We search among 15 crystals that contain aluminium for a crystal with a formation energy of -0.3838 eV/atom, within 0.0200 eV/atom. We calculate the formation energy for one candidate at a time with PET-MAD-S 1.6 in UPET. The table below gives the volume per atom of every candidate from earlier calculations.

| candidate | structure | volume per atom (Å³) |
|---|---|---|
| AlGa3P4 | P-4m2 | 20.3 |
| AlGaIn2SbAs3 | Pm | 27.0 |
| AlGaInSb3 | Cm | 31.0 |
| AlGa6InN8 | P-42m | 11.7 |
| NaAlGa3 | P6/mmm | 19.4 |
| AlIn2AsN2 | Imm2 | 17.3 |
| AlInSbAs | Pmm2 | 28.7 |
| ScAl2GaN4 | P3m1 | 11.6 |
| LiAlPCl | P6_3mc | 23.0 |
| Al5SbAsP3 | R3m | 22.6 |
| AlGaCuSe4 | I-4 | 23.6 |
| Al5SbAs3P | Cm | 23.6 |
| Al2SbAs | R3m | 26.2 |
| AlGa2Cd3Bi3Te3 | Cm | 33.7 |
| Ba5Al9 | R-3m | 27.8 |

We select candidates using earlier results for crystals that contain aluminium, in which a larger volume per atom mostly accompanies a higher formation energy. Our first calculation, for AlGaIn2SbAs3, gives -0.3514 eV/atom. The value exceeds the target. We therefore choose Al2SbAs, whose volume per atom is smaller at 26.2 Å³, and obtain -0.3961 eV/atom. With this result inside the tolerance, the search identifies this crystal and concludes after two runs.